For LiCl (rock salt), the aim is a mean nearest-neighbour distance of 2.7044 Å, within 0.0090 Å. The question is what share of Li replaced by Ag gets there, and PBEsol calculations in VASP 6.6.1 answer it. The calculations can only be run at a fixed set of settings: 0, 25, 50, 75 and 100 %.

At 100 %, the starting point, the result is 2.7222 Å.
With the first run at a limit of the range and its value too high, the remaining candidates all lie on one side. Trying 50 % next gives 2.6694 Å.
By a linear estimate from the last two runs, the target lies near 83 %. The run at 75 %, the nearest setting available, gives 2.7009 Å.
With that, the target of 2.7044 Å is met within the tolerance after three runs.